This exercise finds the biaxial strain in the (001) plane giving TaNbAl6 (P4/mmm) a strain normal to the plane of −0.38 %, within 0.04 %. All runs are PBEsol calculations in GPAW. Only the settings -1, -0.5, +0.5 and +1 % are available for runs.

The first run, at −0.5 %, gives 0.19 %. It is known that a crystal that is stretched in a plane usually gets thinner across it. The value so far is too high, so the next run uses +0.5 %, with a result of −0.19 %. The linear estimate from the last two runs is about +1.00 %. We use the closest setting, +1 %, and get −0.38 %. The value is close enough to the target, so the search ends after three runs.